Among 15 crystals of space group R3m, we search for one with a minimum direct gap of 5.503 eV within 0.200 eV, calculating each candidate separately with GLLB-SC in GPAW 26.7.0. The calculations used crystal structures that had been relaxed beforehand with PBEsol. The candidates and their known mean atomic masses are listed in the table.

| candidate | mean atomic mass (u) |
|---|---|
| BaSrIN | 91.46 |
| Al2O3 | 20.39 |
| CaScTlN2 | 63.49 |
| GeSiC2 | 31.18 |
| BaSrAsI | 106.69 |
| NaNbO3 | 32.78 |
| Mg2SeS | 39.91 |
| Ge2SiN4 | 32.77 |
| CaZnTeSe | 78.01 |
| MgZnO2 | 30.42 |
| Al8Sb4AsP3 | 54.42 |
| NaCNO | 16.25 |
| HfTiPb2O6 | 73.68 |
| Be3CdSe3S | 51.05 |
| MgHgS2 | 72.25 |

For crystals of space group R3m, earlier results show that a higher mean atomic mass mostly goes with a smaller minimum direct gap, and the choice of candidates followed this trend.

BaSrIN is calculated first, with a result of 3.478 eV. Too low, so a crystal with a lower mean atomic mass is tried: CaScTlN2, at 63.49 u, which gives 3.559 eV. Since the value is too low, the next candidate is NaNbO3, with a lower mean atomic mass of 32.78 u. Its result is 5.366 eV. The search stopped here, since this crystal gives the required value within the tolerance.